The formation energy across crystals that contain strontium and a match to the target

I went looking among 14 crystals that contain strontium for one with a formation energy of −2.12 eV/atom (tolerance 0.07 eV/atom), running CP2K with PBEsol on one candidate after another.

For each candidate, the volume per atom is known from calculations done before:

| candidate | structure | volume per atom (Å³) |
|---|---|---|
| Sr2PdS3 | Immm | 23.403 |
| SrZn2O3 | Immm | 12.340 |
| Sr2ZrHfO6 | R3m | 13.986 |
| Sr2SO5 | C2/m | 15.555 |
| SrMgBr4 | P4/mmm | 29.476 |
| Sr2HfNbO6 | P2_1/c | 13.296 |
| Sr2MoO4 | I4/mmm | 14.054 |
| SrCaNb2O6 | P4/mmm | 13.001 |
| SrHfO3 | I4/mcm | 13.472 |
| Sr4TiSnO8 | C2/m | 14.424 |
| Sr3Tc2O8 | R-3m | 14.913 |
| Sr2NbSnO6 | I4/m | 14.118 |
| Ba3SrTaNbS9 | P3m1 | 26.911 |
| SrCaZrTiO6 | F-43m | 12.859 |

Earlier results for crystals that contain strontium show that those with a larger volume per atom mostly have a higher formation energy, so I used that to guide my choice. For SrCaZrTiO6, my first calculation, I got −3.26 eV/atom. That was too low. I tried Ba3SrTaNbS9 next, with a volume per atom of 26.911 Å³, which is larger, and found −1.60 eV/atom. A linear estimate from the two latest results gives a volume per atom near 22.509 Å³. I picked Sr2PdS3, whose volume per atom of 23.403 Å³ is closest, and found −1.49 eV/atom. Sr2PdS3 moved the result away from the target despite its volume per atom, which shows that volume per atom isn't the whole story. The search went on from there. Since the value lies above the target, we turn to Sr3Tc2O8, whose volume per atom is smaller at 14.913 Å³. It gives −2.10 eV/atom. That makes this the crystal I was after, matching −2.12 eV/atom closely enough.